Finding a target band gap among crystals of three elements

This memo tracks a search through 10 crystals of three elements for a band gap of 3.848 eV, within 0.060 eV. Each candidate is run separately with revPBE in FLEUR. Structural relaxation was done separately and earlier, with LDA. We already have the mean atomic mass for all candidates, as shown in the table.

| candidate | structure | mean atomic mass (u) |
|---|---|---|
| AlB2N3 | P6_3mc | 15.10 |
| Hg4Se3S | P-43m | 133.92 |
| Mg3ZnS4 | P4/mmm | 33.32 |
| MnCo2Si | Heusler | 50.22 |
| AgPtMo2 | Pmm2 | 123.71 |
| MnSnO4 | Cmmm | 39.61 |
| Al2SbAs | Pmn2_1 | 62.66 |
| Cu3Au3Sb2 | Pmm2 | 128.13 |
| GeSn2C | R3m | 80.52 |
| Al2AsP | Pmn2_1 | 39.96 |

Among crystals of three elements, those with a higher mean atomic mass mostly have a smaller band gap, judging by earlier results. That shapes which candidate we try.

First up is AgPtMo2, with a band gap of 0.000 eV.

Too low. Next is AlB2N3, whose mean atomic mass is lower at 15.10 u, and it gives 3.814 eV.

So this is the one, and the search ends here.